## Identification among crystals of four elements of a crystal with a given effective electron mass

This entry records the search for a crystal, among 11 crystals of four elements, with an effective electron mass of 0.18 mₑ, within 0.01 mₑ. The effective electron mass is calculated with HSE06 in VASP, one candidate at a time. The following table lists the minimum direct gap of the candidates, taken from previous calculations.

| candidate | structure | minimum direct gap (eV) |
|---|---|---|
| Cs2AgBiCl6 | Fm-3m | 3.9 |
| CuCSN | R3m | 3.7 |
| LiAlCd2Te4 | I-42m | 2.4 |
| Cd4SiGeO8 | P2/m | 2.4 |
| Al4SeC2S | I-4 | 2.3 |
| ZnAlPSe | R3m | 3.1 |
| BeAg2SnS4 | I-4 | 2.2 |
| Ba2TiPbO6 | Fm-3m | 3.1 |
| Ba2YTaO6 | C2/m | 5.1 |
| ScTaSn2O6 | Fm-3m | 2.8 |
| GaCd2CuS4 | I-42m | 1.9 |

Among crystals of four elements, earlier results indicate that a larger minimum direct gap mostly goes with a larger effective electron mass. The choice of candidates follows this trend.

The search begins with Cd4SiGeO8, for which the calculated effective electron mass is 0.23 mₑ. That is too high, so the next candidate has a smaller minimum direct gap: BeAg2SnS4, at 2.2 eV. It gives 0.23 mₑ. With the value too high, GaCd2CuS4 is chosen next for its smaller minimum direct gap of 1.9 eV. The calculation returns 0.18 mₑ. This crystal therefore meets the target of 0.18 mₑ within the tolerance and is the one sought.